**Determination of the pressure at which Cs2CdS2O6 (R-3m) attains a specified mean nearest-neighbour distance**

This entry determines, by calculations with PBEsol in VASP 6.6.1, the pressure that brings the mean nearest-neighbour distance of Cs2CdS2O6 (R-3m) to 1.872 Å within 0.001 Å. Runs can be performed only at 0, 1.5, 3 and 6 GPa.

The initial run is made at 0 GPa and gives 1.898 Å. The last value was too high, and pressure usually brings the atoms closer together. Accordingly, 3 GPa is tried next and yields 1.885 Å.

A straight line through the last two runs reaches the target at about 6.0 GPa. The nearest available setting, 6 GPa, gives 1.872 Å. The result meets the target within the tolerance, and the search stops here, after three runs.